Target: a density of 5.39 g/cm³ ± 0.01 g/cm³ for Ca3PbO (Pm-3m). The setting varied is pressure, and each run is a PBEsol calculation in GPAW. The available settings are limited to 0, 1, 2 and 3 GPa.

A first calculation at 0 GPa returns 5.14 g/cm³. The value so far is too low. Since pressure raises the density, the next run used 1 GPa, which gave 5.23 g/cm³. The last two runs, joined by a straight line, point to about 2.8 GPa. Taking the nearest available setting, 3 GPa, gives 5.39 g/cm³. This is within the tolerance of the target, so the search ends here.